The task is to identify which of 14 crystals that contain scandium has a mean nearest-neighbour distance of 2.8124 Å within 0.0200 Å. Candidates are calculated one after another with rev-vdW-DF2, using CP2K 2026.2.

The mean atomic mass of each candidate is already known and is listed in the following table.

```
candidate,structure,mean atomic mass (u)
ScAgSi,P-62m,60.3
Sc3GaSi,Pm-3m,46.5
CsRbNaScF6,F-43m,40.0
YSc2N3,Immm,36.8
ScNbS4,P2/m,44.4
ScI3,P-31m,106.4
ScInAsCl,R3m,67.5
ScHfAg2,P4/mmm,109.8
NaLiSc2Se4,P4/mmm,54.5
ScAuSn,half-Heusler,120.2
Sc2GeTe2Se2,Imm2,82.2
ScTlSe2,R-3m,101.8
ScGeSnSbSe5,P3m1,83.7
Sc2Ge2Se5,P-3m1,70.0
```

Candidates were chosen with reference to earlier results for crystals that contain scandium, which show that a higher mean atomic mass mostly goes with a larger mean nearest-neighbour distance.

The search is started with NaLiSc2Se4, which gives 2.6925 Å.

A crystal with a higher mean atomic mass is required because the result lies below the target. Sc2Ge2Se5, with a mean atomic mass of 70.0 u, is calculated next and gives 2.7335 Å.

Assuming a linear relation between the last two points, the target corresponds to a mean atomic mass of roughly 99.8 u. Among the candidates left, ScTlSe2 is closest at 101.8 u, and it yields 2.8694 Å.

The straight line through the latest two results reaches the target near a mean atomic mass of 88.5 u. ScGeSnSbSe5, whose mean atomic mass of 83.7 u is the closest of the remaining candidates, is calculated next and gives 2.8080 Å.

As this value lies within the tolerance of the target, the search among the crystals was concluded with this candidate.